Our target is a bulk modulus of 190 GPa, with a tolerance of 6 GPa. The candidates are 11 crystals of two elements. We compute their bulk moduli one by one with AFQMC in the unnamed plane-wave code.

For each candidate, the volume per atom is known from earlier work. We list them here.

```
candidate           volume per atom (Å³)
SnC (zinc blende)                   15.9
MgS (rock salt)                     17.4
GeC (zinc blende)                   11.9
MgO (zinc blende)                   12.0
SiGe (zinc blende)                  21.1
BN (zinc blende)                     5.9
MgSe (zinc blende)                  26.0
InP (zinc blende)                   25.2
CdTe (zinc blende)                  34.3
MgS (zinc blende)                   22.5
MgTe (zinc blende)                  33.4
```

We can use a trend found in earlier results for crystals of two elements. In these crystals, the bulk modulus is mostly lower where the volume per atom is larger. That guides our choice. We start with MgO. The calculation gives 132 GPa. That value is too low. A smaller volume per atom should help, so we try BN (5.9 Å³). The result is 389 GPa. A straight line through the last two results puts the target at a volume per atom of about 10.6 Å³. Of the remaining crystals, GeC comes nearest, with 11.9 Å³. It gives 193 GPa. The result agrees with the target 190 GPa within the tolerance. The search ends with this crystal after three runs.